This search covers 8 crystals of space group R3m that contain sulfur. The target band gap is 0.88 eV, with a tolerance of 0.07 eV. One candidate at a time is calculated with PBE, using FLEUR MaX-R8.1. The crystal structures had been relaxed beforehand with a different method, LDA. We know the mean atomic mass of each candidate in advance. The table shows these values.

<table>
<tr><th>candidate</th><th>mean atomic mass (u)</th></tr>
<tr><td>Mg2SeS</td><td>40</td></tr>
<tr><td>Ga2CS</td><td>46</td></tr>
<tr><td>In2CS</td><td>68</td></tr>
<tr><td>Zn2SeS</td><td>60</td></tr>
<tr><td>MgHgS2</td><td>72</td></tr>
<tr><td>Hg2SeS</td><td>128</td></tr>
<tr><td>AlAgSeS</td><td>61</td></tr>
<tr><td>Cd2SeS</td><td>84</td></tr>
</table>

Among crystals of space group R3m that contain sulfur, a higher mean atomic mass mostly goes with a smaller band gap. Earlier results show this. We use it to choose the next candidate.

The first crystal tried is Hg2SeS. The result is 0.00 eV. This is below the target. A lower mean atomic mass should help. Cd2SeS has a mean atomic mass of 84 u, and its result is 0.79 eV. The last two results define a straight line. That line reaches the target at a mean atomic mass of about 79 u. Of the candidates left, MgHgS2 is nearest (72 u). It yields 0.85 eV. This is within the tolerance of the target. This crystal is the one we were looking for.